Objective: find the biaxial strain in the (001) plane at which the maximum zone-centre phonon frequency without LO shift of MgO2 (Pa-3) reaches 927 cm⁻¹ within 1 cm⁻¹. Each run is a PBEsol calculation in VASP. Runs are available only at the following settings: -4.5, -3, -1.5 and 0 %.

Run 1, at 0 %: 906 cm⁻¹.
The initial run, at the outermost available setting, gave a value that is too low. One side of the range is left. -3 % is tried next and yields 926 cm⁻¹.
The result agrees with the target of 927 cm⁻¹ within the tolerance. The search is complete after two runs.